Searching crystals of three elements for a target longitudinal speed of sound

Which of 13 crystals of three elements has a longitudinal speed of sound of 6.87 km/s, within 0.09 km/s? We calculate the longitudinal speed of sound one candidate at a time with MACE-MPA-0 in MACE. Previous calculations supply the mean nearest-neighbour distance for all candidates. We list them here.

<table>
<tr><th>candidate</th><th>structure</th><th>mean nearest-neighbour distance (Å)</th></tr>
<tr><td>MoSiN2</td><td>R-3m</td><td>2.03</td></tr>
<tr><td>FeCo2Ni3</td><td>P4mm</td><td>2.48</td></tr>
<tr><td>Ta5Nb3N8</td><td>Amm2</td><td>2.21</td></tr>
<tr><td>Al3CoIr2</td><td>P-3m1</td><td>2.54</td></tr>
<tr><td>MnGaCo2</td><td>Heusler</td><td>2.49</td></tr>
<tr><td>SrCaO2</td><td>Pnma</td><td>2.38</td></tr>
<tr><td>CoPd2Si6</td><td>Immm</td><td>2.37</td></tr>
<tr><td>FeAgAs</td><td>P4/nmm</td><td>2.45</td></tr>
<tr><td>CoNiPd</td><td>P3m1</td><td>2.51</td></tr>
<tr><td>VCuS2</td><td>P-3m1</td><td>2.43</td></tr>
<tr><td>TaAl3Rh2</td><td>P4mm</td><td>2.58</td></tr>
<tr><td>MgCuO2</td><td>Cm</td><td>1.97</td></tr>
<tr><td>MnAl2Re3</td><td>Amm2</td><td>2.57</td></tr>
</table>

Earlier results for crystals of three elements show that those with a larger mean nearest-neighbour distance mostly have a lower longitudinal speed of sound. We use this to guide the choice.

The first candidate is MnGaCo2, and its longitudinal speed of sound comes out as 5.89 km/s. Since the value is too low, we try CoPd2Si6, which has a smaller mean nearest-neighbour distance (2.37 Å). It gives 5.60 km/s. The result for CoPd2Si6 runs against the rule of thumb, so other factors besides the mean nearest-neighbour distance play a part. We need a higher result, so we take MoSiN2, with a smaller mean nearest-neighbour distance of 2.03 Å. The calculation gives 8.27 km/s. Fitting a straight line to the last two results gives about 2.21 Å for the mean nearest-neighbour distance. The closest candidate left is Ta5Nb3N8 (2.21 Å), which yields 6.84 km/s. This is the crystal we look for, and no further candidates are needed.